At which biaxial strain in the (010) plane does AlGaIn2S6 (Cm) reach a mean nearest-neighbour distance of 2.4099 Å, within 0.0010 Å? We settle this with PBEsol calculations done in GPAW. The calculations can be done at 0, +1, +2 and +3 % and at no other settings.

The first run, at 0 %, gives 2.3897 Å. Our current value was too low. Physics helps here: stretching a crystal usually moves its atoms apart. That fixes the side of the next setting, +1 %, and the run there gave 2.3962 Å.

A linear estimate from the two most recent runs gives about +3.1 %. The nearest available setting is +3 %, which yields 2.4095 Å. That meets the target of 2.4099 Å within the tolerance, which ends the search after three runs.